Which biaxial strain in the (010) plane gives Al3InO6 (Cm) a mean nearest-neighbour distance of 1.8210 Å, within 0.0008 Å? Runs with r2SCAN in VASP settle this. The runs are restricted to 0, +0.8, +1.6 and +2.4 %, and no other settings are available.

A first calculation at 0 % yields 1.8161 Å. So far the result is too low, and stretching a crystal usually moves its atoms apart. This points to +1.6 %, where we obtain 1.8261 Å.

Linearly, the target would lie at about +0.78 %. The closest setting available is +0.8 %. It gives 1.8210 Å. This falls within the tolerance, which ends the search.